The task is to identify which of 16 crystals of two elements has a Debye temperature within 10 K of 338 K, calculating the Debye temperature with SevenNet-0 in SevenNet 0.13.0 for one candidate at a time.

The table below lists the mean nearest-neighbour distance of every candidate, taken from earlier calculations.

| candidate | structure | mean nearest-neighbour distance (Å) |
|---|---|---|
| NbN | NiAs type | 2.22 |
| CoCu3 | Cmmm | 2.48 |
| NbW2 | I4/mmm | 2.75 |
| CoRh | WC type | 2.57 |
| Al5Ag2 | R-3m | 2.81 |
| AlCo | CsCl type | 2.47 |
| Ni3Rh | Cu3Au type | 2.56 |
| RhW | WC type | 2.75 |
| LaZn | CsCl type | 3.26 |
| Si7Ge | P-4m2 | 2.37 |
| VAg3 | Cu3Au type | 2.90 |
| Co5Ir3 | Fmm2 | 2.52 |
| SnS | rock salt | 2.92 |
| AlP | zinc blende | 2.38 |
| Al2Fe5 | R-3m | 2.45 |
| BeTe | zinc blende | 2.45 |

For crystals of two elements, earlier results indicate that the Debye temperature is mostly lower where the mean nearest-neighbour distance is larger. The choice of candidates follows this trend.

The first candidate is Ni3Rh, with a Debye temperature of 415 K. The result exceeds the target. Moving to a larger mean nearest-neighbour distance, we take NbW2 (2.75 Å), which gives 211 K. From a straight line through the last two points, the target lies at a mean nearest-neighbour distance of about 2.63 Å, so CoRh, the nearest remaining candidate at 2.57 Å, is next and gives 333 K. This crystal meets the target of 338 K, and the search stops here.